ScTaO4 (P2_1), volume per atom. Want 10.74 Å³, within 0.04 Å³. Will scan biaxial strain in the (100) plane. LDA calculations in SIESTA. We can compute at 0, +1.5, +3 and +4.5 % and at no other settings.

First run at +4.5 %: 11.07 Å³. So far the value is too high. We know that stretching a crystal usually gives it more volume. That points to +1.5 %, which gives 10.67 Å³. Target lies between the results at +1.5 % and +4.5 %. Next: +3 %, in between. It gives 10.87 Å³. Target 10.74 Å³ sits between +1.5 % and +3 %. No available setting in between. Neither result is within the tolerance. Closest: +1.5 %, 10.67 Å³. Straight-line estimate for the target: about +2.0 %.